Sought: the biaxial strain in the (0001) plane that gives InN (wurtzite) a volume per atom of 14.852 Å³ ± 0.020 Å³. Method: LDA. Program: Quantum ESPRESSO. Calculations are available only at -0.8, 0, +0.8 and +1.6 %.

At 0 %, the calculation yields 14.983 Å³. It is known that stretching a crystal usually gives it more volume. As the value so far is too high, the search continued with -0.8 %. The result was 14.842 Å³.

The deviation from the target 14.852 Å³ is within the tolerance, so the search stops here. The setting for exactly 14.852 Å³, interpolated from the runs, is about -0.743 %.